A target density of 18.543 g/cm³, with a tolerance of 0.040 g/cm³, is set for IrRu (P-3m1). The required biaxial strain in the (0001) plane is located by calculations with SCAN in VASP. The available settings are limited to -3, -2, -1 and 0 %.

The search is started at 0 %, where 18.053 g/cm³ is obtained.
The value obtained so far is too low. Since stretching a crystal usually lowers its density, -1 % was run next, and 18.297 g/cm³ was obtained.
A straight line through the last two runs reaches the target at about -2.0 %. The nearest available setting, -2 %, gives 18.550 g/cm³.
With this, 18.543 g/cm³ is reached within the tolerance, and no further setting is tried.